**Searching crystals that contain tantalum for a target Young's modulus**

Using UPET 0.3.1 with PET-OMat-S, we calculate the Young's modulus of 13 crystals that contain tantalum, one at a time, looking for a value of 82 GPa within 10 GPa. For each candidate the formation energy is known from earlier work, and the values are shown below.

| candidate | structure | formation energy (eV/atom) |
|---|---|---|
| ZrTa3Si3Ge | Pm | -0.4550 |
| TaSi2Ge2C | P3m1 | 0.3025 |
| Ta2NbCrP4 | Pmm2 | -0.7630 |
| TaNbRhRu5 | Pmm2 | -0.2117 |
| ZrTa6C7 | R-3m | -0.6947 |
| TaNb3Mo2 | P-3m1 | -0.0538 |
| TaVFe2 | P4/mmm | -0.1401 |
| TaMo5N6 | P-6m2 | -0.5226 |
| Ta2NiRuSi2 | R-3m | -0.1146 |
| TaNb5N6 | P-62m | -1.0815 |
| TaNiSi | half-Heusler | -0.3345 |
| TaVC2 | I4_1/amd | -0.5192 |
| TaNbAs2 | Imm2 | -0.5909 |

For crystals that contain tantalum, previous calculations suggest that as the formation energy rises, the Young's modulus tends to fall. We choose the next candidate on that basis. We start with Ta2NbCrP4. Its Young's modulus is calculated to be 266 GPa. This is too high, so the next candidate should have a higher formation energy: TaNiSi, with -0.3345 eV/atom. It gives 176 GPa. The value lies above the target, and the next choice is therefore Ta2NiRuSi2, with a higher formation energy of -0.1146 eV/atom. Its result is 137 GPa. The last two results, joined by a straight line, point to a formation energy near 0.1955 eV/atom. We therefore try TaSi2Ge2C (0.3025 eV/atom), the nearest remaining candidate, and obtain 66 GPa. Too low. A lower formation energy should help, so TaNb3Mo2 is next, with a formation energy of -0.0538 eV/atom. It gives 88 GPa. That matches the target of 82 GPa within the tolerance, and the search is complete after five runs.